For TaSe2 (CdI2 type), the biaxial strain in the (0001) plane is sought at which the mean nearest-neighbour distance equals 2.5962 Å to within 0.0008 Å. The runs use r2SCAN+rVV10 in VASP 6.6.1. Calculations can be done at -3, -2, -1 and 0 % and at no other setting.

The first value, obtained at -2 %, is 2.5844 Å.
It is known that stretching a crystal usually moves its atoms apart. With the current value too low, the search continues at 0 %, which yields 2.5964 Å.
The result lies close enough to 2.5962 Å, so the search stops after two runs.
Interpolation between the runs places an exact value of 2.5962 Å at about -0.03 %.